Data for AlGaBN3 (P3m1): density against pressure

For AlGaBN3 (P3m1), the pressure is to be found at which the density equals 4.500 g/cm³ to within 0.020 g/cm³. The question is answered by calculations with PBE, using VASP 6.6.1. No settings other than 0, 4, 8 and 12 GPa were considered in the calculations.

The first run, at 0 GPa, gives 4.370 g/cm³. The next run used 8 GPa, which gave 4.527 g/cm³. This setting was chosen on the side indicated by physics, since pressure raises the density and the preceding value was too low.

The target is enclosed by the runs at 0 GPa and 8 GPa. The intermediate setting 4 GPa is therefore used, and 4.451 g/cm³ is obtained. Between the neighbouring settings 4 GPa and 8 GPa the result passes through the target 4.500 g/cm³, but neither setting gives a value within the tolerance. A straight line through the two results meets the target at about 6.6 GPa. The closer setting is 8 GPa, with 4.527 g/cm³.

The runs are summarized in the following table in the order in which they were made.

```
pressure (GPa),density (g/cm³)
0,4.370
8,4.527
4,4.451
```